# Finding the pressure at which BaMg2Sb2 (P-3m1) reaches a set mean nearest-neighbour distance

Sought is the pressure that brings the mean nearest-neighbour distance of BaMg2Sb2 (P-3m1) to 2.981 Å, to within 0.005 Å, as calculated with AM05 in Quantum ESPRESSO 7.5. The setting must be one of 0, 1.5, 3 and 4.5 GPa, as no other runs are possible.

Run one is made at 0 GPa and gives 3.015 Å. The value so far is too high. Since pressure usually brings the atoms closer together, the next setting is 1.5 GPa, which gives 2.980 Å. Here the result meets the target of 2.981 Å within the tolerance, and the search is finished. Between the runs, an interpolation gives about 1.46 GPa for exactly 2.981 Å.